For CdGa2Te4 (I-4), the isotropic strain is changed until the band gap is 1.04 eV, within 0.02 eV. All runs are done with PBEsol in the unnamed plane-wave code. Only the values -3, -2.25, -1.5, -0.75 and 0 % can be sampled in the calculations.

At 0 %, the first run gives 1.13 eV. Run one used the outermost setting, and the value came out too high. The remaining settings are all on one side. The search moved to -0.75 %. This run gave 1.05 eV. The result is within the tolerance, so the search stops. In total we made two runs.